Using SIESTA with RPBE, runs at several values of the pressure are made until the effective hole mass of LiTa2AgO6 (Cmmm) is within 0.007 mₑ of 0.786 mₑ. Before these calculations, all structures had been relaxed with PBE. Runs are available only at the following settings: 0, 3, 6 and 12 GPa.

The first calculation is done at 0 GPa and comes out at 0.932 mₑ.

Since the first value, taken at one end of the available settings, was too high, the remaining candidates all lie on a single side. Next comes 3 GPa, and it gives 0.895 mₑ.

A straight line through the last two runs reaches the target at about 11.8 GPa. The nearest available setting is 12 GPa, which gives 0.790 mₑ.

The result lies within the tolerance, and the search is finished.